Which of 8 films with (100) faces that contain arsenic comes to a maximum atomic spin moment of 1.27 μB, within 0.09 μB, is found by calculating the candidates one after another with PBE in Quantum ESPRESSO. Here is the density of states near the Fermi level for each candidate, as found in earlier calculations.

```
candidate	crystal structure	film	DOS within 0.2 eV of the Fermi level (states/eV per atom)
BaCoCuAs2(100)	I-4m2	8.3 Å	0.691
CaCo2As2(100)	I4/mmm	6.0 Å	0.810
BaMnCoAs2(100)	I-4m2	6.0 Å	0.629
YFeAsS(100)	P4/nmm	8.9 Å	0.459
MnCoAs2(100)	Pmn2_1	6.9 Å	0.601
BaCoNiAs2(100)	I-4m2	4.0 Å	0.737
YMnAs2(100)	P4/nmm	5.8 Å	0.621
LiFeAs(100)	P4/nmm	7.6 Å	0.668
```

The choice of candidates is guided by what earlier results show for films with (100) faces that contain arsenic: a higher density of states near the Fermi level usually comes with a smaller maximum atomic spin moment.

1. The calculation for YFeAsS(100), the first candidate, gives 2.08 μB.
2. This is too high, so the next candidate should have a higher density of states near the Fermi level: MnCoAs2(100), with 0.601 states/eV per atom. It gives 3.16 μB.
3. With MnCoAs2(100), the value went the wrong way despite the rule of thumb. Clearly the density of states near the Fermi level is not the only factor, and the search continues. To bring the value down toward the target, we take BaCoNiAs2(100), with a higher density of states near the Fermi level of 0.737 states/eV per atom. Its result is 0.92 μB.
4. Following a straight line through the latest pair of results gives a density of states near the Fermi level of about 0.716 states/eV per atom. At 0.691 states/eV per atom, BaCoCuAs2(100) is the closest candidate left, and it gives 1.24 μB.

This result is within the tolerance, and so this crystal is the answer to the search.